For CuI (zinc blende), the lattice parameter a depends on the pressure. Runs with PBEsol+U in Quantum ESPRESSO 7.5 are used to find where it equals 5.74 Å, within 0.01 Å. The settings open to calculation are 0, 2, 4 and 8 GPa.

We begin at 0 GPa. The result is 6.00 Å.

The current value is too high. Since pressure usually shortens the lattice parameters, the setting should move accordingly. The next run uses 4 GPa. Its value is 5.85 Å.

By a linear estimate, the target lies at about 6.9 GPa. The closest setting we can use is 8 GPa, which gives 5.74 Å.

This meets the target of 5.74 Å within the tolerance. The search stops after three runs.

The following table gathers the runs just described. Their order is the order of execution.

| pressure (GPa) | a (Å) |
|---|---|
| 0 | 6.00 |
| 4 | 5.85 |
| 8 | 5.74 |